For WSe2 (P6_3/mmc), the task is to find the biaxial strain in the (0001) plane at which the volume per atom comes to 18.40 Å³, give or take 0.08 Å³. The runs were done with GFN1-xTB in tblite. One thing to be aware of is that the setting cannot be varied freely. Runs are possible at -2.4, -1.2, 0, +1.2 and +2.4 % and at no other values.

I started at +2.4 %, which gives 19.62 Å³. The current result is too high, and stretching a crystal usually gives it more volume. Putting those two together, the next setting to try was +1.2 %. It gave 19.23 Å³. Drawing a straight line through the last two results puts the target at roughly -1.4 %. The closest setting I could use is -1.2 %, and it gives 18.46 Å³. This result is within the tolerance, which ends the search.

The table below collects all of these runs, in the sequence in which they were carried out.

| strain (%) | volume per atom (Å³) |
|---|---|
| 2.4 | 19.62 |
| 1.2 | 19.23 |
| -1.2 | 18.46 |